Here we search for one setting. What share of Ga replaced by Sn brings the lattice parameter c of Ga2AsP (Cm) to 11.250 Å? We accept any result within 0.007 Å. The runs use UPET 0.3.1 with PET-OMAD-S. The answer must come from the settings we can actually run. Those are 0, 5.56, 8.33 and 16.67 %, and only those.

We start at 5.56 %. The result is 11.146 Å.

We are too low, and one point says nothing about the slope. Next we run at 16.67 %, and get 11.246 Å.

That does it. The setting 16.67 % gives 11.246 Å, which meets the target of 11.250 Å, after two runs.